For 9 crystals that contain palladium, the density of states near the Fermi level is calculated successively with HSE06 in the unnamed code until one is found with a value of 0.486 states/eV per atom, within 0.006 states/eV per atom. The crystal structures used in these calculations had previously been relaxed with r2SCAN.

The mean atomic mass of each candidate is already known and is listed in the following table.

| candidate | structure | mean atomic mass (u) |
|---|---|---|
| TaPd2 | Immm | 131.26 |
| YPd2Ge2 | I4/mmm | 89.40 |
| LuPd2Sn | Heusler | 126.63 |
| NbPd2 | Immm | 101.92 |
| Pd2Mo | Immm | 102.93 |
| PdPt | R-3m | 150.75 |
| ScPd2Sn | Heusler | 94.13 |
| PdTe | NiAs type | 117.01 |
| CuPd | R-3m | 84.98 |

The choice of candidates rests on earlier findings for crystals that contain palladium, according to which their mean atomic masses and densities of states near the Fermi level mostly increase together. The initial candidate, PdPt, gives a value of 1.190 states/eV per atom. Since the value exceeds the target, the search turns to a crystal with a lower mean atomic mass, namely ScPd2Sn (94.13 u). The result is 0.356 states/eV per atom. A straight line through the last two results places the target at a mean atomic mass of about 102.96 u. Among the remaining candidates, Pd2Mo comes nearest, with 102.93 u, and gives 0.496 states/eV per atom. The last two results, taken along a straight line, suggest a mean atomic mass near 102.30 u. Among those not yet calculated, NbPd2 comes closest at 101.92 u. Its result is 0.488 states/eV per atom. With this value the search is complete, as this crystal meets the requirement.